A screen of crystals that contain zinc for a chosen elastic constant C33

We want to find which of 14 crystals that contain zinc has an elastic constant C33 of 84.5 GPa, within 2.0 GPa. We calculate the elastic constant C33 for one candidate at a time with PET-OMAD-S in UPET.

From earlier calculations, I already know the volume per atom of every candidate:

| candidate | structure | volume per atom (Å³) |
|---|---|---|
| ZnIn2Te4 | I-4 | 32.63 |
| ZnCd2Te3 | I-4m2 | 32.09 |
| ZnSnAsN | R3m | 18.71 |
| ZnHg3Te4 | P-4m2 | 32.87 |
| Zn2SiSnSb4 | I-4 | 28.95 |
| Zn3TlAs2P | P-6m2 | 21.06 |
| Zn2SeS | P-4m2 | 20.74 |
| BaZn | R-3m | 31.92 |
| Zn5Te2Se3 | R3m | 24.61 |
| VZn2InAs4 | I-4 | 23.30 |
| SrZn2AsP | P4mm | 23.40 |
| Zn4Te3Se | R3m | 26.58 |
| Zn4TeSe2S | I-4 | 22.84 |
| Zn2TeS | P-4m2 | 23.37 |

For crystals that contain zinc, earlier results link a larger volume per atom to a lower elastic constant C33 in most cases, and this guides the choice. We start with Zn3TlAs2P, whose elastic constant C33 comes out at 88.0 GPa. To bring the result down, we look for a crystal with a larger volume per atom. Zn4TeSe2S, at 22.84 Å³, gives 83.5 GPa. The result falls within the tolerance, so this is the crystal the search is after.